# Matching a required maximum zone-centre phonon frequency without LO shift within a set of crystals of space group P-6m2

Among 10 crystals of space group P-6m2, I look for a maximum zone-centre phonon frequency without LO shift of 265.4 cm⁻¹ within 20.0 cm⁻¹. Each candidate is calculated in turn with PBEsol in the unnamed plane-wave code. For guidance, the table below gives the known mean atomic mass of each candidate.

```
candidate    mean atomic mass (u)
TiNbAlC                     44.94
Ta2NbN3                     82.80
Ti12TlSnPb2                 81.99
Pb6SeS5                    123.54
Sc2AlGaO6                   28.26
HfNb2WN4                    75.52
NiRu5                       94.01
Y2GaInO6                    45.83
VRuN2                       45.01
HfNbC2                      73.85
```

Among crystals of space group P-6m2, a higher mean atomic mass has mostly gone with a lower maximum zone-centre phonon frequency without LO shift in earlier results, and I rely on this to choose among the candidates. For the first candidate, TiNbAlC, the calculation gives 658.6 cm⁻¹. The value lies above the target, so I select NiRu5, with a higher mean atomic mass of 94.01 u. I find 275.6 cm⁻¹. I therefore take this crystal as the one I was looking for, since its result meets the target within the tolerance. In total I made two runs.